# Finding the biaxial strain in the (001) plane at which TiNiSn (half-Heusler) reaches a given volume per atom

This search looked for the biaxial strain in the (001) plane that brought the volume per atom of TiNiSn (half-Heusler) to 17.11 Å³, with a tolerance of 0.02 Å³, using SevenNet-0+D3(BJ) in SevenNet 0.13.0. The workflow allowed runs at 0, +0.75, +1.5 and +2.25 % and at no other settings.

The search began at 0 %, which gave 16.88 Å³. Because stretching a crystal usually gives it more volume, a result that was too low indicated which side to search next. The workflow ran +1.5 % and obtained 17.12 Å³. The result lay close enough to the target of 17.11 Å³, so the search stopped here. Interpolating between the runs, exactly 17.11 Å³ would have been reached at about +1.437 %.